The volume per atom of GeBiSbSe4 (I-4m2) is to reach 26.269 Å³, within 0.200 Å³, by choice of the pressure. Runs use PET-MAD-S 1.6 in UPET. Runs are possible only at the following settings: 0, 2, 4 and 8 GPa.

A first run at 0 GPa yields 27.197 Å³.

The current value is too high. It is known that pressure lowers the volume per atom. The next setting is therefore 2 GPa, giving 26.232 Å³. The target is met at 2 GPa with 26.232 Å³, after two runs.